Screening crystals of three elements for a target band gap

Which of 12 crystals of three elements has a band gap of 0.7 eV within 0.1 eV? Candidates calculated in turn with optB88-vdW using SIESTA.

Mean atomic mass is available for every candidate:

```
candidate  structure  mean atomic mass (u)
TaNbO5            Pm                  50.6
GeBi2Te4        R-3m                 143.0
Mg3ZnO4         C2/m                  25.3
Zn2CdO3       P6_3mc                  48.5
TaAlO4          Cmmm                  45.3
SrNi2Ge2      I4/mmm                  70.1
CaZnO2      I4_1/amd                  34.4
Ba3SbN      P6_3/mmc                 109.6
ZnCd2Cl6        C2/m                  55.9
SnPbCl4         R-3m                  78.0
CaCO3           R-3c                  20.0
TaNb4P5         C2/m                  70.7
```

For crystals of three elements, earlier results give a trend: where the mean atomic mass is higher, the band gap is mostly smaller. The choice of candidates follows this.

First candidate: CaCO3. Band gap: 5.0 eV. Above target. The next candidate, Ba3SbN, has a higher mean atomic mass of 109.6 u and returns 0.7 eV. This is the crystal sought. Search closed.